Using LDA in VASP 6.6.1, we look for the pressure at which HfN (rock salt) reaches a Fermi velocity of 11.42 ×10⁵ m/s, allowing 0.03 ×10⁵ m/s either way. Runs can only be done at the following settings: 0, 5, 10 and 20 GPa.

The first result, at 0 GPa, is 11.21 ×10⁵ m/s. With the first run at one end of the range and its value too low, the remaining choices all lie on one side. Running 10 GPa gives 11.51 ×10⁵ m/s.

The last two runs, joined by a straight line, point to about 7.0 GPa. So we take 5 GPa, the closest available setting, which gives 11.36 ×10⁵ m/s. Between the neighbouring settings 5 GPa and 10 GPa, the result passes 11.42 ×10⁵ m/s, but neither run is close enough to count. The best we have is 5 GPa, with 11.36 ×10⁵ m/s. If the result changed linearly between the two, the target would be reached at about 7.0 GPa.